Adjustment of pressure to reach a target density in W (bcc)

For W (bcc), the pressure is sought at which the density equals 19.315 g/cm³ within a tolerance of 0.020 g/cm³. The density is calculated with spline MEAM using LAMMPS. Calculations are available only at 0, 2, 4 and 8 GPa.

A first calculation at 0 GPa yields 18.840 g/cm³.

Pressure raises the density, as is known. As the value so far is too low, the search continues with 2 GPa, which produces 18.959 g/cm³.

A straight line through the last two runs reaches the target at about 8.0 GPa. The nearest available setting lies at 8 GPa, where the result is 19.317 g/cm³.

This is within the tolerance of the target, and the search ends here.

A complete list of the runs, in the order in which they were made, is given in the table below.

```
pressure (GPa)	density (g/cm³)
0	18.840
2	18.959
8	19.317
```